A search among crystals that contain oxygen for a given minimum direct gap

The goal was to identify which of 13 crystals that contain oxygen has a minimum direct gap of 2.51 eV to within 0.20 eV. For this purpose, the minimum direct gap was calculated with G0W0@r2SCAN in VASP, one candidate after another. Prior to these calculations, the crystal structures were relaxed with HSE06.

As a guide to the search, the table below lists the mean atomic mass of each candidate, which is already known.

| candidate | structure | mean atomic mass (u) |
|---|---|---|
| BaSrScSbO6 | R3 | 48.8 |
| LaInAu2O4 | C2/m | 89.0 |
| CdSiO3 | R-3 | 37.7 |
| ScGaB2O6 | R-3 | 23.2 |
| Sr3MgO4 | Pm-3m | 43.9 |
| BaMoO4 | I4_1/a | 49.5 |
| InAgO2 | R-3m | 63.7 |
| Ca2ZrO4 | I4/mmm | 33.6 |
| MgGeO3 | R-3 | 29.0 |
| Li3TaO4 | I-43m | 33.2 |
| BaSrScBiO6 | R3 | 57.5 |
| Ba2HfTiO6 | P4/mmm | 59.7 |
| CaTiO3 | I4/mcm | 27.2 |

Earlier results for crystals that contain oxygen link a higher mean atomic mass to a smaller minimum direct gap in most cases, and this tendency served as a guide in choosing among them. The search started with ScGaB2O6, whose minimum direct gap comes out as 7.66 eV. As the value lies above the target, the search continued with InAgO2, which has a higher mean atomic mass of 63.7 u and gives 2.52 eV. This crystal is therefore the one sought, and the search ended after two runs.